The lattice parameter b of HfTi3Si4 (Pm) is to be brought to 3.707 Å, within 0.001 Å, by varying the share of Si replaced by Ge. Each run is a PBE calculation in GPAW. Only the settings 0, 6.25, 12.5 and 25 % are available for runs.

The search starts at 12.5 %, which gives 3.695 Å.

This is too low, and one run does not show which way to go. A second run at 25 % gives 3.707 Å.

The target 3.707 Å is met within the tolerance, and the search ends.